A search of crystals that contain cadmium for a given minimum direct gap

Among 13 crystals that contain cadmium, one is to be found whose minimum direct gap equals 2.55 eV within a tolerance of 0.09 eV. The candidates are calculated one after another, with PBEsol in SIESTA 5.4.2. All structures used here had been relaxed beforehand, with PBE. Values of mean atomic mass, already available for all candidates, are listed here.

| candidate | structure | mean atomic mass (u) |
|---|---|---|
| MgZn4CdO6 | P3m1 | 41.19 |
| CdSnS3 | R-3 | 65.46 |
| Ca2Cd2SbAsI2 | Fmm2 | 94.43 |
| Zn5CdO6 | Pmm2 | 44.61 |
| Mg3Zn4CdO8 | Pm | 35.93 |
| Zn4CdTeS4 | R3m | 62.98 |
| MgAl4CdO8 | F-43m | 26.62 |
| CdPb2As2 | Cmc2_1 | 135.33 |
| Mg3CdO4 | C2/m | 31.17 |
| Mg2ZnCdO4 | Amm2 | 36.30 |
| ZnCdSn2O6 | R3 | 51.12 |
| CaCdSn2O6 | R3 | 48.59 |
| Sc2Zn2CdO6 | R3m | 39.01 |

Earlier results for crystals that contain cadmium show a tendency for a higher mean atomic mass to go with a smaller minimum direct gap, and this tendency guides the search.

For CdPb2As2, taken first, the minimum direct gap comes out as 0.57 eV. The value lies below the target. A candidate with a lower mean atomic mass is therefore needed, and Zn4CdTeS4, with 62.98 u, is calculated, giving 0.17 eV. For Zn4CdTeS4, the value departs from the target instead of approaching it, which shows that the mean atomic mass is not the only factor. The search goes on. As the result is too low, MgAl4CdO8 is taken next, its mean atomic mass of 26.62 u being lower. The calculation gives 3.43 eV. A straight line through the last two results puts the target at a mean atomic mass of about 36.43 u. Of the remaining candidates, Mg2ZnCdO4 comes nearest (36.30 u), and it gives 1.44 eV. If the last two results are joined by a straight line, the target corresponds to a mean atomic mass of roughly 30.90 u. Among those not yet calculated, Mg3CdO4 (31.17 u) is nearest, and the result is 2.49 eV. The search is concluded here, as this crystal gives the required value.